Using VASP with PBEsol, several runs were made to find the shear strain between [010] and [100] at which Ga3As2P (Imm2) has a minimum direct gap of 0.797 eV, allowing a difference of 0.004 eV. Calculations can only be carried out at the following settings: 0, +1.12, +2.25 and +3.38 %.

The value at 0 %, the first setting tried, is 0.847 eV. Since the first result was too high and it came from the setting at the very end of the range, the search had to move in the only direction left. This led to +1.12 %, which gave 0.829 eV. From the last two runs, a straight line would reach the target near +3.1 %. Since the nearest available setting is +3.38 %, the next run uses it and gives 0.766 eV. A straight line through the last two runs reaches the target at about +2.3 %. The nearest setting available is +2.25 %, which gives 0.799 eV. This is within the tolerance of the target, so the search ends here.

The table below lists all the runs described above, in the order in which they were made.

<table>
<tr><th>strain (%)</th><th>minimum direct gap (eV)</th></tr>
<tr><td>0</td><td>0.847</td></tr>
<tr><td>1.12</td><td>0.829</td></tr>
<tr><td>3.38</td><td>0.766</td></tr>
<tr><td>2.25</td><td>0.799</td></tr>
</table>